### Finding a crystal with a set density of states near the Fermi level among films that contain cobalt

Search over 13 films that contain cobalt for a density of states near the Fermi level of 1.40 states/eV per atom, to within 0.05 states/eV per atom. Calculations: PBE in GPAW 26.7.0, one crystal at a time. From previous calculations, the mean nearest-neighbour distance of each candidate is as follows.

```
candidate        crystal structure                    film  mean nearest-neighbour distance (Å)
Co3Ni2Si10(100)               C2/m                  11.0 Å                               2.3034
HfCo2Si2(100)               I4/mmm                   5.6 Å                               2.3382
CoRu(111)                        –  8 Å, Ru at the surface                               2.4949
ZnCo3Si5(11-20)               P3m1                   7.6 Å                               2.2926
Co2Ru(0001)              CdI2 type                  18.7 Å                               2.5107
Fe2CoCu(110)                  Pmmm                   8.3 Å                               2.4610
YCoCuP2(100)                 I-4m2                   5.8 Å                               2.3753
CoNi2Si6(11-20)              P-3m1                   5.7 Å                               2.3237
FeCo(010)                     Cmmm                  16.2 Å                               2.4400
FeCo2(0001)              CdI2 type                   6.2 Å                               2.4947
TaCo3(111)              Cu3Au type                   6.3 Å                               2.5254
LaCo2Ge2(101)               I4/mmm                   3.8 Å                               2.2835
CoPdAs(100)                   Pnma                  13.0 Å                               2.3887
```

Past results for films that contain cobalt: where the mean nearest-neighbour distance is larger, the density of states near the Fermi level is mostly higher too. Choosing candidates on that basis.

1. Began with Co3Ni2Si10(100) and got 0.37 states/eV per atom.
2. Too low, so next a crystal with a larger mean nearest-neighbour distance: CoRu(111) (mean nearest-neighbour distance 2.4949 Å), which gives 1.67 states/eV per atom.
3. A straight line through the last two results puts the target at a mean nearest-neighbour distance of about 2.4551 Å. Nearest of those left is Fe2CoCu(110), at 2.4610 Å, and it gives 1.02 states/eV per atom.
4. From a linear estimate the target should lie at a mean nearest-neighbour distance of about 2.4808 Å. The nearest candidate still untried is FeCo2(0001), at 2.4947 Å, which gives 1.12 states/eV per atom.

Search closed without a match. Going by the results so far and the rule used to guide the search, the crystal sought should have a mean nearest-neighbour distance between 2.4947 Å and 2.4949 Å, but none of the untried candidates falls in that range. Closest result: CoRu(111), at 1.67 states/eV per atom.